I searched 16 cadmium-doped crystals for a maximum gap near the Fermi level of 0.9 eV within 0.2 eV. The maximum gap near the Fermi level of each candidate was computed individually with r2SCAN+D3(BJ)-ATM in the unnamed code. The distance to the site's neighbours of each candidate is known from earlier calculations and is listed in the following table.

```
candidate    crystal structure                      defect  mean distance to neighbours (Å)
ZnAl2O4                 spinel  Cd-doped, cell of 56 atoms                             2.08
Ca2SnO4                   Pbam  Cd-doped, cell of 28 atoms                             2.21
Sc3InN4                 P4/mmm  Cd-doped, cell of 32 atoms                             2.34
InCuTe2                  I-42d  Cd-doped, cell of 32 atoms                             2.82
CuAgHgSiSe4                I-4  Cd-doped, cell of 32 atoms                             2.68
CuBC4N4                  P-43m  Cd-doped, cell of 40 atoms                             2.16
GaAgO2                  Pna2_1  Cd-doped, cell of 32 atoms                             2.16
ZnCu2SiSe4              Pmn2_1  Cd-doped, cell of 32 atoms                             2.63
CaGa2O4                 spinel  Cd-doped, cell of 28 atoms                             2.13
ZrO2                  P4_2/nmc  Cd-doped, cell of 48 atoms                             2.19
NbInO4                    P2/c  Cd-doped, cell of 24 atoms                             2.24
MgCu2GeTe4               I-42m  Cd-doped, cell of 32 atoms                             2.80
Sc4In3N7                  C2/m  Cd-doped, cell of 28 atoms                             2.38
Al2GaInAsP3                 Cm  Cd-doped, cell of 48 atoms                             2.54
GaAlP2                   P-4m2  Cd-doped, cell of 32 atoms                             2.51
KZn2BBr2O3                 R32  Cd-doped, cell of 63 atoms                             2.16
```

In earlier results for cadmium-doped crystals, those with a larger distance to the site's neighbours mostly had a smaller maximum gap near the Fermi level. I relied on this when choosing the next candidate. I began with Cd-doped InCuTe2, which gave 0.4 eV. This is too low, so I turned to a crystal with a smaller distance to the site's neighbours: Cd-doped MgCu2GeTe4, whose distance to the site's neighbours is 2.80 Å. It gave 0.4 eV. To bring the value up, I chose Cd-doped CuAgHgSiSe4, whose distance to the site's neighbours is smaller at 2.68 Å. Its result was 0.3 eV. Against expectation, Cd-doped CuAgHgSiSe4 moved the value away from the target, and the distance to the site's neighbours is therefore not the whole story. With the result too low, a smaller distance to the site's neighbours was called for, and Cd-doped Al2GaInAsP3 (2.54 Å) came next, giving 1.5 eV. From the last two results, a linear estimate pointed to a distance to the site's neighbours of about 2.61 Å. Among the remaining candidates, Cd-doped ZnCu2SiSe4 was closest, with 2.63 Å, and its result was 0.9 eV. With this result inside the tolerance, this crystal is the one sought, found after five runs.